### Selecting a crystal from indium-doped crystals that contain silicon by its change in volume per atom

Which of 10 indium-doped crystals that contain silicon has a change in volume per atom of 1.17 %, to within 0.10 %? To answer this, the change in volume per atom is calculated candidate by candidate with r2SCAN, using VASP 6.6.1.

The starting point is the distance to the site's neighbours of the candidates, taken from earlier calculations and given in the following table.

```
candidate,crystal structure,defect,mean distance to neighbours (Å)
Si3Sn3N8,P-6,"In-doped, cell of 28 atoms",2.082
Si5Ge7,P3m1,"In-doped, cell of 36 atoms",2.552
SrAlSi,P-6m2,"In-doped, cell of 24 atoms",2.561
SiGe5N8,I-4,"In-doped, cell of 28 atoms",2.088
LaNbSi2O8,I-4m2,"In-doped, cell of 48 atoms",2.026
Si3Ge2SnN8,C2,"In-doped, cell of 28 atoms",2.095
TaSiC2,P3m1,"In-doped, cell of 32 atoms",2.179
Si7Ge,Amm2,"In-doped, cell of 32 atoms",2.543
SiGeSn2O8,Cmmm,"In-doped, cell of 48 atoms",2.126
Si7Ge2C3,Cm,"In-doped, cell of 36 atoms",2.479
```

For indium-doped crystals that contain silicon, earlier results indicate that a larger distance to the site's neighbours mostly comes with a smaller change in volume per atom, so the next candidate is picked accordingly.

As the first candidate we take In-doped Si3Ge2SnN8. Its change in volume per atom comes out at 4.70 %. Since the result lies above the target, we turn to a crystal with a larger distance to the site's neighbours, namely In-doped SrAlSi at 2.561 Å. It gives 1.21 %. Since the value falls inside the tolerance, the search ends here with this crystal as the one sought.